## Which shear strain between [1-100] and [0001] gives In2O3 (R-3c) the mean nearest-neighbour distance we want?

The task is to find the shear strain between [1-100] and [0001] at which In2O3 (R-3c) has a mean nearest-neighbour distance of 2.125 Å, within 0.001 Å. I use r2SCAN+D3(BJ) in the unnamed plane-wave code for the calculations. Runs are available at 0, +1.5, +3 and +4.5 % and at no other setting.

Starting at +3 %, I obtain 2.117 Å. Since the result is too low and one run shows no direction, I add a run at +1.5 %. It gives 2.121 Å. By a straight line through the two most recent points, the target lies at about 0.0 %. At 0 %, the closest setting I can use, I get 2.124 Å. That is close enough to 2.125 Å, and the search ends.

The table below lists all the runs I have just described, in the order in which I made them.

\begin{tabular}{lr}
\hline
strain (\%) & mean nearest-neighbour distance (Å) \\
\hline
3 & 2.117 \\
1.5 & 2.121 \\
0 & 2.124 \\
\hline
\end{tabular}